Finding the pressure that gives BaTiO3 (cubic perovskite) a chosen volume per atom

Calculations with LDA in Quantum ESPRESSO seek the pressure at which the volume per atom of BaTiO3 (cubic perovskite) equals 12.04 Å³, within 0.04 Å³. Calculations are available only at 0, 4, 8, 12 and 16 GPa.

At 0 GPa, the first result is 12.28 Å³. The result so far was too high. Since pressure lowers the volume per atom, the next run used 4 GPa. It gave 12.05 Å³. The target is reached at 4 GPa, with 12.05 Å³.